Which pressure gives SrCaRu2O6 (P4/mmm) a lattice parameter a of 3.896 Å, to within 0.005 Å? We find out by calculating with MACE-MPA-0 in MACE. We can only run calculations at 0, 4, 8 and 12 GPa, so those are the settings we have to work with.

Our first try is at 0 GPa, and it comes out at 3.964 Å. Right now we are too high. Here the physics helps: pressure usually shortens the lattice parameters. That points us to 8 GPa, which gives 3.907 Å. That step goes the right way but not far enough, so we push on to 12 GPa, which gives 3.882 Å. The results for the neighbouring settings 8 GPa and 12 GPa straddle 3.896 Å, but neither comes within the tolerance. 8 GPa is the closer of the two and gives 3.907 Å. Joining the two results with a straight line, we reach 3.896 Å at about 9.8 GPa.